### Candidates among crystals of space group I-4m2 for a specified Debye temperature

The aim is to find, among 15 crystals of space group I-4m2, a crystal with a Debye temperature of 205.42 K, to within 5.00 K. Each candidate is calculated in turn with Stillinger-Weber in LAMMPS.

Below, I list the known mean atomic mass of every candidate.

```
candidate   mean atomic mass (u)
ZnHg2Te3                   141.6
Cd7Se2S5                    78.9
Zn5Te4Se                    91.6
Cd3Te2Se                   111.9
Zn7Se2S5                    55.4
ZnCd2Se2S                   80.0
Cd2HgSe2S                  102.6
ZnCd4Te4Se                 110.4
Hg5Se4S                    135.1
Hg7Se2S5                   123.0
Zn2CdTe2Se                  96.2
Cd3Hg2SeS4                  94.6
Hg5TeS4                    125.9
Cd4HgS5                     81.1
Zn2HgS3                     71.3
```

Guide for the choice: in earlier results for crystals of space group I-4m2, crystals with a higher mean atomic mass have mostly had a lower Debye temperature.

Starting with Zn5Te4Se, I obtain 228.38 K.

Above the target, so the next candidate should have a higher mean atomic mass. Cd2HgSe2S, at 102.6 u, gives 237.52 K.

Cd2HgSe2S moved the result further from the target, so the mean atomic mass alone is not a reliable guide. As the result is too high, Cd3Te2Se was taken next because of its higher mean atomic mass, 111.9 u, and it gives 206.66 K.

That puts it within the tolerance of the target, so this is the crystal sought, found after three runs.